To find where the volume per atom of Ga2O3 (R-3c) comes to 9.278 Å³, within 0.060 Å³, we vary the share of Ga replaced by Al and calculate each setting with MACE-MPA-0+D3(BJ) in MACE. Each candidate setting must come from this list: 0, 25, 50, 75 and 100 %.

The search opens at 75 % with a result of 8.869 Å³. Too low. To find the direction, we add a run at 50 % and obtain 9.149 Å³. We continue in the same direction to 25 % and obtain 9.470 Å³. No setting meets the target. The neighbours 25 % and 50 % bracket 9.278 Å³, but both miss it by more than the tolerance allows. Of the two, 50 % comes closest with 9.149 Å³, and a straight line between them crosses the target near 40 %.